This page records a search among 13 films that contain oxygen for an ionisation energy of 6.14 eV (tolerance 0.10 eV). Each candidate was calculated individually with PBE as implemented in VASP.

Values of the mean nearest-neighbour distance from earlier calculations are available for all candidates and are shown in the table.

```
candidate       crystal structure                    film  mean nearest-neighbour distance (Å)
KSbO3(11-20)                  R-3                   5.5 Å                                2.080
GeSnO4(001)                I4_1/a                   5.5 Å                                1.853
MgZn3O4(010)                 Amm2                   7.9 Å                                1.908
Zn3SO2(100)                  Imm2                   3.5 Å                                1.957
SnSiO4(100)               P-42_1m                   9.1 Å                                1.767
TaGaO4(010)                Pmc2_1                  10.0 Å                                1.954
MgSiO3(001)                  Pnma                   4.8 Å                                1.783
KGdSeO(11-20)                 R3m                   5.8 Å                                2.475
Zr2Sn3O10(110)                  –  7 Å, Zr at the surface                                2.011
Li2O(111)            antifluorite                   5.3 Å                                1.994
Ba2LaNbO6(010)               C2/m                   6.1 Å                                2.147
MgO(001)                    Pm-3n                   9.4 Å                                1.932
Lu2O3(10-11)                P-3m1                  10.9 Å                                2.098
```

Within films that contain oxygen, the mean nearest-neighbour distance and the ionisation energy have mostly moved in opposite directions in earlier results, those with a larger mean nearest-neighbour distance having a lower ionisation energy. The next candidate is chosen accordingly. The first candidate is TaGaO4(010), whose ionisation energy comes out as 7.56 eV. The value lies above the target. Lu2O3(10-11), whose mean nearest-neighbour distance is larger at 2.098 Å, is therefore calculated next and gives 2.10 eV. Linear estimate from the last two results: a mean nearest-neighbour distance of about 1.991 Å. The closest remaining candidate is Li2O(111), at 1.994 Å. It gives 3.94 eV. To raise the result, a candidate with a smaller mean nearest-neighbour distance is needed. Zn3SO2(100), at 1.957 Å, gives 6.21 eV. This crystal meets the target within the tolerance and is the one sought.